We want to find the pressure at which MnCo2Si (Heusler) has a density of 7.52 g/cm³, give or take 0.01 g/cm³. The runs use PBE in GPAW. For this question the available settings are 0, 2.5, 5 and 7.5 GPa. Intermediate values cannot be run.

The search begins at 5 GPa, with a result of 7.60 g/cm³. The result so far is too high, and pressure raises the density. On that basis the search continues with 0 GPa, which returns 7.43 g/cm³. A straight line through the last two runs reaches the target at about 2.6 GPa. The nearest available setting is 2.5 GPa, which gives 7.52 g/cm³. That is close enough to the target of 7.52 g/cm³, and the search stops after three runs.